# Which biaxial strain in the (010) plane gives Cs2HgCl4 (P2_1) the wanted minimum direct gap?

The aim is a minimum direct gap of 4.32 eV for Cs2HgCl4 (P2_1), within 0.01 eV, by changing the biaxial strain in the (010) plane. Each setting was calculated with HSE06@PBE, using GPAW. The crystal structures themselves had been relaxed beforehand with a different method, PBEsol. One thing to be aware of is that the setting cannot be varied freely. Runs are possible at -1.6, -0.8, 0, +0.8 and +1.6 % and at no other values.

Starting at −1.6 %, the value is 4.42 eV. Starting at an extreme setting has a useful consequence here: the value was too high, so every remaining candidate lies on the same side. The next run used −0.8 % and returned 4.38 eV. Still not there, although the change went the right way. The next setting is +0.8 %, further on, and it gives 4.32 eV. Since this is within the tolerance, the search is finished, with three runs in total.